Calculations with rigid-ion Morse in LAMMPS locate the pressure that brings the lattice parameter b of Sr4ZrTi3O12 (Pmmm) to 5.573 Å, within 0.003 Å. Results are available solely for 0, 2, 4 and 6 GPa.

The first run, at 0 GPa, gives 5.592 Å. The result is too high, and because pressure usually shortens the lattice parameters, the correction points toward 4 GPa. The run there gives 5.551 Å. A linear estimate places the target at about 1.9 GPa. The run at the nearest setting, 2 GPa, yields 5.571 Å. This is within the tolerance of the target, and the search ends.